The lattice parameter c of In2SbP (P3m1) was to be brought to 7.423 Å, within 0.006 Å, by choosing the share of P replaced by As. Each run used PBE in VASP. Runs were possible only at 0, 25, 50, 75 and 100 %.

A first calculation at 0 % returned 7.333 Å. Since the opening run sat at the edge of the available settings and came out too low, only one direction was left to search. 50 % followed and returned 7.390 Å.

The last two results, joined by a straight line, pointed to about 79 %. The nearest setting was 75 %, which gave 7.421 Å. The result fell inside the tolerance, so no further runs were made. The search took three runs.

For reference, each run is listed below in order of execution.

```
share replaced (%)	c (Å)
0	7.333
50	7.390
75	7.421
```